At which strain along [010] under uniaxial stress does the volume per atom of HfSiO4 (Fmmm) come to 23.394 Å³, within 0.006 Å³? This is answered by PBEsol calculations carried out in VASP 6.6.1. The settings available for runs are limited to -2.4, -1.6, -0.8 and 0 %.

A first run is made at 0 %, giving 23.472 Å³. It is known that stretching a crystal usually gives it more volume. With the current value too high, -1.6 % was therefore chosen next, and 23.396 Å³ was obtained. The target of 23.394 Å³ is thus met within the tolerance, and the search is concluded after two runs.